The task is to find, among 9 crystals that contain cadmium, one with a minimum direct gap of 0.40 eV, to within 0.10 eV. Each candidate needs its own PBE calculation in Elk 10.4.9.

The table below lists the mean atomic mass of every candidate, which is already known.

| candidate | structure | mean atomic mass (u) |
|---|---|---|
| BaCdCl2F2 | R-3m | 59.77 |
| RbCdCl3 | cubic perovskite | 60.85 |
| MgCdTeS | R3m | 74.09 |
| Cd2TeSe | P3m1 | 107.85 |
| CdF2 | fluorite | 50.14 |
| CaCdF4 | R-3m | 38.08 |
| CdSnF4 | R-3m | 51.19 |
| Cd2TeS | P-4m2 | 96.12 |
| MgCd2Te2Se | P3m1 | 97.22 |

We pick candidates with a simple rule that holds for crystals that contain cadmium: a higher mean atomic mass usually comes with a smaller minimum direct gap.

You start with CaCdF4, which gives 4.59 eV.

That is too high, so the next candidate has a higher mean atomic mass: MgCd2Te2Se, with 97.22 u. It gives 0.49 eV.

The value is close enough to 0.40 eV, so this crystal is the answer.